**Finding the strain along [100] under uniaxial stress that sets the uniaxial stress of GeSnO4 (Pmn2_1)**

The task is to find the strain along [100] under uniaxial stress at which GeSnO4 (Pmn2_1) has a uniaxial stress of 6.08 GPa, within 0.60 GPa. Each trial is a PBEsol calculation in VASP. It should be borne in mind that the computations are limited to -2, -1, +1 and +2 %.

We begin at -1 % and obtain -3.28 GPa. As the current value is too low and more stretching needs more tensile stress, the search moves to +1 %. This gives 3.04 GPa. A straight line through the last two runs reaches the target at about +2.0 %. The nearest available setting is +2 %, which gives 5.91 GPa. The value is now close enough to 6.08 GPa, and no further runs are needed.